Pressure as a means of setting the lattice parameter c of ScTiN2 (P4/mmm)

The aim here is to find the pressure for which ScTiN2 (P4/mmm) has a lattice parameter c of 4.281 Å, within 0.004 Å, using r2SCAN calculations in VASP 6.6.1. Runs are limited to 0, 5, 10 and 15 GPa, and no intermediate settings are available.

We begin at 0 GPa, which gives 4.357 Å. So far the value is too high. It is known that pressure usually shortens the lattice parameters. The search therefore moves to 5 GPa, which gives 4.329 Å.

A linear estimate from the last two results places the target near 13.6 GPa. We therefore run at 15 GPa, the closest available setting, and obtain 4.280 Å. The target value is thus reached within the tolerance, and the search ends at this point.